### Finding a crystal with a set band gap among crystals that contain selenium

I have 10 crystals that contain selenium to choose from, and I want one with a band gap of 1.639 eV within 0.080 eV. I compute the band gap for one candidate at a time, with r2SCANh in the unnamed plane-wave code. I did not relax the structures in this step. They come from an earlier relaxation with r2SCAN.

For every candidate I already have the mean atomic mass, given in this table.

\begin{tabular}{lr}
\hline
candidate & mean atomic mass (u) \\
\hline
CdPbSeS (Pmm2) & 107.66 \\
Cd2TeSe (I-42d) & 107.85 \\
ZnCdSeS (Pmm2) & 72.21 \\
Mg2TeSe (I-42d) & 63.80 \\
MgCdSeS (Pmm2) & 61.94 \\
Mg2Zn2SeS3 (P3m1) & 44.32 \\
SnPb3Te2Se2 (Pm) & 144.18 \\
PtPb3Te2Se2 (Pm) & 153.73 \\
LiTaCu2Se4 (P-42m) & 78.86 \\
Pb8Te4SeS3 (R-3m) & 146.45 \\
\hline
\end{tabular}

For crystals that contain selenium, the band gap is mostly smaller where the mean atomic mass is higher, according to earlier results. This guided my choice.

1. The first candidate is ZnCdSeS, with a band gap of 2.048 eV.
2. Above target, so the next candidate is CdPbSeS, with a higher mean atomic mass of 107.66 u. It gives 1.588 eV.

With this result, I have found the crystal I was looking for, after two runs.